Let's find which biaxial strain in the (0001) plane brings the refractive index at 589 nm of P (R-3m) to 4.456, within 0.004. The calculations use r2SCAN+rVV10 in VASP. We can only run the calculation at a fixed set of settings, namely -3, -2, -1 and 0 %.

Starting at 0 %, the result is 4.520. So the opening run was at the edge of the range, and it gave too high a value. There is no room to go further out, which means every remaining candidate is on one side. We take −1 % next and get 4.497. A linear estimate from the last two points puts the target near −2.8 %. So we go to −3 %, the closest available setting, and get 4.435. If we draw a straight line through the last two runs, it reaches the target at about −2.3 %. The nearest setting we can use is −2 %, and that gives 4.457. With 4.457 at −2 %, the target is met, after four runs altogether.

The table below gathers the runs we just walked through, listed in the order they were done.

<table>
<tr><th>strain (%)</th><th>refractive index at 589 nm</th></tr>
<tr><td>0</td><td>4.520</td></tr>
<tr><td>−1</td><td>4.497</td></tr>
<tr><td>−3</td><td>4.435</td></tr>
<tr><td>−2</td><td>4.457</td></tr>
</table>